Matching a required elastic constant C11 within crystals that contain nitrogen

Among 15 crystals that contain nitrogen, an elastic constant C11 of 411 GPa, within 20 GPa, is sought. Each candidate is calculated in turn with PBEsol in VASP 6.6.1.

Earlier calculations provide the formation energy listed below for each candidate.

```
candidate,formation energy (eV/atom)
TiNbN (P3m1),-1.2531
Hf2TiN3 (I4/mmm),-1.9574
LaN (rock salt),-1.4167
InBPN (R3m),-0.2261
Ta2NbN3 (R32),-1.3679
ScCu2IN2 (P-6m2),-0.2848
Ti3InN2 (P6_3/mmc),-1.4664
In3P2N (P3m1),0.0073
TaMoN (R3m),-0.6222
Al4PN3 (R3m),-1.0299
Ca2ZnN2 (I4/mmm),-0.8076
HfNbW2N4 (P3m1),-0.8503
Ga3InAs2N2 (P3m1),-0.0150
TaWMoN3 (P3m1),-0.7100
Sr2N (R-3m),-0.6443
```

For crystals that contain nitrogen, earlier results link a higher formation energy to a lower elastic constant C11 in most cases. The choice follows this rule.

For HfNbW2N4, the first candidate, the elastic constant C11 is 599 GPa. The value lies above the target, so ScCu2IN2 is chosen for its higher formation energy, -0.2848 eV/atom. It yields 196 GPa. Drawing a straight line through the two most recent results points to a formation energy of roughly -0.5865 eV/atom. Among the candidates left, TaMoN lies closest, at -0.6222 eV/atom, and its calculation returned 409 GPa. This meets the target within the tolerance, so the search ends here with this crystal.